Co3NiGe2 (Pm): the lattice parameter a as a function of the share of Ge replaced by Si

The aim is to find the share of Ge replaced by Si at which Co3NiGe2 (Pm) has a lattice parameter a of 4.879 Å, to within 0.007 Å. Each run uses PBEsol in VASP. Only the settings 0, 25, 50, 75 and 100 % can be computed.

A first calculation at 25 % yields 4.944 Å. The value is above the target, but the direction of change is not yet known. At 50 %, a second run gives 4.922 Å. A linear estimate from the last two results puts the target near 99 %. The closest setting available, 100 %, gives 4.842 Å. A straight line through the last two runs reaches the target at about 77 %. The nearest available setting is 75 %, which gives 4.881 Å. This is within the tolerance, and the search ends.